Among 8 crystals of space group Fmm2 that contain germanium, a shear modulus of 97.79 GPa (tolerance 3.00 GPa) is sought. Each candidate is calculated in turn with SevenNet-l3i5 using SevenNet 0.13.0.

From earlier calculations, the mean nearest-neighbour distance values are as follows.

\begin{tabular}{lr}
\hline
candidate & mean nearest-neighbour distance (Å) \\
\hline
W3Si5Ge & 2.6258 \\
Li2ZnGeSe2S2 & 2.3522 \\
V4Co2Ni2Si3Ge & 2.3337 \\
ZnAg2GeSe2S2 & 2.4007 \\
W3Si2Ge4 & 2.6664 \\
W3Si4Ge2 & 2.6452 \\
W3SiGe5 & 2.6831 \\
V4Co2Ni2SiGe3 & 2.3608 \\
\hline
\end{tabular}

The choice follows a trend seen in earlier results for crystals of space group Fmm2 that contain germanium: where the mean nearest-neighbour distance is larger, the shear modulus is mostly higher.

First calculated: V4Co2Ni2SiGe3, at 35.37 GPa. This is too low, so the next candidate has a larger mean nearest-neighbour distance: W3Si4Ge2, with 2.6452 Å. It gives 95.86 GPa. This is the crystal sought, and the search ends.